## Matching a wanted substitution energy within point defects in crystals that contain silicon: a computational search

This search covers 10 point defects in crystals that contain silicon and targets a substitution energy of 2.750 eV within 0.200 eV. The substitution energy is calculated for each candidate in turn, with PBEsol in the unnamed code.

For each candidate, the change in volume per atom is already known from earlier calculations:

| candidate | crystal structure | defect | change in volume (%) |
|---|---|---|---|
| Si | diamond | Mo-doped, cell of 54 atoms | 0.442 |
| TaSi4C5 | P3m1 | Bi-doped, cell of 40 atoms | 1.738 |
| ThLaPt4Si4 | Cmmm | Ga-doped, cell of 30 atoms | 0.947 |
| Si3Ge3SnC | Pmm2 | B-doped, cell of 32 atoms | 0.976 |
| UOs2Si2 | I4/mmm | As-doped, cell of 40 atoms | 0.319 |
| CoSi2 | fluorite | Re-doped, cell of 24 atoms | 1.448 |
| Sc5Si3 | P6_3/mcm | Ti-doped, cell of 48 atoms | -0.850 |
| MgSiO3 | R-3 | Ga-doped, cell of 40 atoms | 1.944 |
| TiSi2 | P6_222 | Nb-doped, cell of 27 atoms | 0.494 |
| WSi2 | I4/mmm | Ir-doped, cell of 27 atoms | 1.386 |

Earlier results for point defects in crystals that contain silicon show that those with a larger change in volume per atom mostly have a higher substitution energy, which guides our choice among them.

1. The first candidate is Nb-doped TiSi2, with a substitution energy of -0.098 eV.
2. The value is too low, and Bi-doped TaSi4C5, having a larger change in volume per atom of 1.738 %, is therefore examined. It gives 3.986 eV.
3. By a linear estimate the target lies at a change in volume per atom of about 1.362 %. Ir-doped WSi2 (1.386 %) is the nearest candidate left and gives 2.687 eV.

That matches the target of 2.750 eV, so this is the crystal sought.